In this example we search for a value of the biaxial strain in the (0001) plane. At that value, the mean nearest-neighbour distance of ScAl2GaN4 (P3m1) should be 1.9264 Å, give or take 0.0009 Å. We use PET-MAD-S 1.6 in UPET for every run. Keep in mind that only a few settings are available. They are -1.5, -0.75, 0, +0.75 and +1.5 %.

The first run is at 0 %. It gives 1.9222 Å. The current value is too low. Here the physics helps, since stretching a crystal usually moves its atoms apart. The next setting is therefore +1.5 %. It gives 1.9308 Å. A linear estimate from the last two runs points to about +0.73 %. We cannot use that exact value. The closest setting is +0.75 %, and it gives 1.9268 Å. This value lies within the tolerance. The search ends after three runs.